Calculations with GPAW 26.7.0 at the PBEsol level were carried out candidate by candidate to find which of 12 crystals of space group Pnma has a band gap of 4.390 eV within 0.200 eV.

From earlier calculations, the formation energy is available for all candidates. These values are listed below.

| candidate | formation energy (eV/atom) |
|---|---|
| ZnSnO3 | -1.58 |
| MgH2 | -0.16 |
| SrH2 | -0.59 |
| ZrTe | -0.96 |
| HfIn | -0.08 |
| YScO3 | -3.65 |
| FeHSe2 | -0.17 |
| MgSiO3 | -2.71 |
| CaH2 | -0.62 |
| BaI2 | -2.04 |
| TlPbBr3 | -0.99 |
| PbSO3 | -1.34 |

Since earlier results for crystals of space group Pnma show that a higher formation energy mostly goes with a smaller band gap, the candidates are chosen with this in mind.

Calculated first, TlPbBr3 has a band gap of 2.156 eV. The value lies below the target, and the next candidate, BaI2, has a lower formation energy of -2.04 eV/atom. It yields 3.161 eV. On a linear estimate from the two most recent results, the target corresponds to a formation energy near -3.32 eV/atom. The closest remaining candidate is YScO3, at -3.65 eV/atom. Its result is 4.490 eV. As this value agrees with 4.390 eV within the tolerance, this is the crystal sought, and the search ends here.